I search for the pressure that gives CoNiPt2Si2 (R3m) a lattice parameter a of 4.0669 Å (tolerance 0.0030 Å), calculating with PBEsol in SIESTA. My calculations are restricted to 0, 3, 6 and 12 GPa, so the answer has to come from those runs.

Run 1, at 0 GPa, gives 4.0732 Å. Pressure usually shortens the lattice parameters. With the current value too high, that points me to 6 GPa, and the run there gives 4.0431 Å. With the target between the values at 0 GPa and 6 GPa, I pick 3 GPa between them. It gives 4.0574 Å. I end the search without a match. 4.0669 Å lies between the results for 0 GPa and 3 GPa, which are neighbours, yet both miss by more than the tolerance. 0 GPa comes nearest with 4.0732 Å. Interpolating linearly between them, I would expect 4.0669 Å at about 1.2 GPa.